Looking through crystals of two elements for a given transverse speed of sound

We look for a transverse speed of sound of 4.144 km/s, to within 0.100 km/s, among 10 crystals of two elements, calculating the candidates one by one with r2SCAN in VASP. The table below lists the known mean atomic mass of each candidate.

```
candidate,structure,mean atomic mass (u)
AlAs,wurtzite,50.95
HfSi2,Cmcm,78.22
PdS,P4_2/m,69.24
MgO,wurtzite,20.15
FeSi,CsCl type,41.97
Ni3Si,Cu3Au type,51.04
InS,rock salt,73.44
RbH,rock salt,43.24
PdTe,NiAs type,117.01
FeF2,rutile,31.28
```

Among crystals of two elements, a higher mean atomic mass has mostly gone together with a lower transverse speed of sound in earlier results. This helps us decide which candidate to try.

We start with PdS, which gives 2.322 km/s. Too low, so we move to a lower mean atomic mass and try MgO (20.15 u). Its result is 4.074 km/s. This crystal meets the target of 4.144 km/s within the tolerance, which ends the search after two runs.